Finding the share of Ga replaced by Al that gives Ga4Te2SeS (single layer) a chosen lattice parameter b

At what share of Ga replaced by Al does the lattice parameter b of Ga4Te2SeS (single layer) reach 6.6603 Å, to within 0.0010 Å? We answer this with PBEsol calculations in GPAW. Calculations are available only at 0, 37.5, 50, 75 and 100 %, so the answer has to be one of these settings.

The search opens with a run at 75 %, which gives 6.6481 Å. Too low so far. Since one run alone does not show which way to go, a second one follows at 37.5 %, yielding 6.6608 Å. This lies within the tolerance, so 6.6603 Å counts as reached after two runs in total. Interpolation between the calculated points puts the setting for exactly 6.6603 Å at about 39.0 %.